Searching over the strain along [1-100] under uniaxial stress to reach a target volume per atom for SiO2 (P6_422)

In this example we wanted to know at which strain along [1-100] under uniaxial stress the volume per atom of SiO2 (P6_422) reached 13.955 Å³, within 0.009 Å³. We answered this with PET-OMat-S calculations in UPET 0.3.1. We restricted ourselves to -1.2, 0, +1.2 and +2.4 %, because no calculations could be carried out at any other setting.

We began with a run at 0 %, which gave 14.020 Å³.

We were too high at this stage. Since stretching a crystal usually gives it more volume, we moved to -1.2 %, on the side that should correct this. That run gave 13.958 Å³.

The value lay within the tolerance, and the search was complete after two runs.